## Finding the biaxial strain in the (010) plane that gives SiGe11 (Cm) the wanted volume per atom

Task: find the biaxial strain in the (010) plane at which the volume per atom of SiGe11 (Cm) reaches 22.83 Å³, within 0.03 Å³. We answer this with PET-OMAD-S calculations in UPET. You can run the calculation at -1, -0.5, 0, +0.5 and +1 %, but at no other setting.

The first run is at 0 %. It gives 22.52 Å³.

The value so far is too low. Since stretching a crystal usually gives it more volume, we move to +1 %. It gives 22.84 Å³.

This is close enough to 22.83 Å³. We stop after two runs.